Among 11 crystals that contain tellurium, we seek one with a formation energy of −0.59 eV/atom, allowing a deviation of 0.03 eV/atom. Each candidate is calculated separately with r2SCAN+rVV10, using the unnamed plane-wave code. The known mean atomic masses of the candidates are given in the table that follows.

```
candidate,structure,mean atomic mass (u)
ZnPbTe2,P3m1,132
Cd2TeSe,P3m1,108
Li2Pd3TeO8,R-3m,42
TaW3Te4Se4,P3m1,130
Sn3PbTe4,Pm-3m,134
GeBiSbTe4,R3m,131
ZrSnTe4,P-3m1,120
GeBi2Te4,R3m,143
PtTe2,CdI2 type,150
Sc2GeTe4,R3m,96
Ta2Mo2Te7Se,Pm,127
```

In earlier results for crystals that contain tellurium, a higher formation energy mostly appears together with a higher mean atomic mass, and the search used this relation to decide which candidates to calculate.

A first calculation, for Li2Pd3TeO8, returns −1.01 eV/atom.

The value falls short, so Sc2GeTe4 is calculated next, as its mean atomic mass of 96 u is higher. This gives −0.99 eV/atom.

That result is too low, so the next candidate is a crystal with a higher mean atomic mass: Sn3PbTe4, whose mean atomic mass is 134 u. It gives −0.33 eV/atom.

From a straight line through the previous two points, the target should correspond to a mean atomic mass of about 119 u. The candidate nearest to this is ZrSnTe4, with 120 u, which gives −0.60 eV/atom.

This crystal is therefore the one the search was looking for, found after four runs.